**MgS (rock salt): the share of S replaced by Se that gives a chosen volume per atom**

Search over share of S replaced by Se for MgS (rock salt). Target volume per atom: 19.7 Å³ within 0.1 Å³. Each run is an rSCAN calculation in GPAW 26.7.0. The available settings are 0, 50, 75 and 100 %. No others can be run.

First setting 50 %. The value comes out as 19.0 Å³. Below target. With one point the trend is unknown, so 100 % is tried next. Result: 20.5 Å³. By a straight line through the last two results, the target lies near 73 %. 75 % is the closest setting available. It yields 19.7 Å³. The value is within the tolerance. The target was 19.7 Å³. Runs made: three runs.